# On the thickness of a film with (11-20) faces required for a given ionisation energy of ZnCdTe2 (P3m1)

For ZnCdTe2 (P3m1), the thickness of a film with (11-20) faces is sought at which the ionisation energy comes to 5.47 eV, within 0.01 eV. Each run is a calculation with PBEsol in the unnamed code. The set of settings at which calculations were possible is limited to 6.6, 8.8, 11 and 13.3 Å.

The starting point is 11 Å, for which the calculation returns 5.28 eV. This value is too low. Since a single run does not indicate in which direction to proceed, a second calculation is made at 6.6 Å, which yields 5.47 eV. This lies within the tolerance around the target of 5.47 eV, and the search ends after two runs.